### A search for a target density of SrSe (rock salt) by adjusting the pressure

For SrSe (rock salt), the pressure is varied until the density reaches 4.43 g/cm³ within 0.03 g/cm³, with each run calculated by PBE in VASP. The choice is limited to 0, 2, 4 and 8 GPa, because runs were possible only at these settings.

The first run, at 4 GPa, gives 4.79 g/cm³.

Up to this point the value was too high. It is known that pressure raises the density, so the search moved to 0 GPa and obtained 4.42 g/cm³. This is within the tolerance, so the search ended after two runs.